Suppose we need a crystal with an in-plane Young's modulus of 58.99 N/m, within 1.00 N/m, and we have 9 single layers to choose from. The in-plane Young's modulus is calculated with SevenNet-l3i5 in SevenNet 0.13.0, one candidate at a time.

For each candidate we also know the mean nearest-neighbour distance from previous calculations. These values are collected in the following table.

| candidate | mean nearest-neighbour distance (Å) |
|---|---|
| IrO2 | 2.02 |
| ZrHf2Se3S3 | 2.60 |
| NbSeS | 2.53 |
| GaS | 2.36 |
| VS2 | 2.36 |
| ZrTeSe | 2.78 |
| GaTe | 2.59 |
| PbO2 | 2.24 |
| GaInTe2 | 2.73 |

For single layers, earlier results suggest that a larger mean nearest-neighbour distance usually goes together with a lower in-plane Young's modulus. This gives us a useful hint about which candidate to try next. To get started, we calculate ZrHf2Se3S3 and obtain 56.86 N/m. Since the result is too low, the next candidate should have a smaller mean nearest-neighbour distance. GaTe, at 2.59 Å, gives 39.67 N/m. For GaTe the rule of thumb fails, since the value moved away from the target. We keep in mind that the mean nearest-neighbour distance is not all that counts and continue. Since the result is too low, the next candidate should have a smaller mean nearest-neighbour distance. GaS, at 2.36 Å, gives 58.80 N/m. This crystal therefore meets the target of 58.99 N/m within the tolerance, and the search stops after three runs.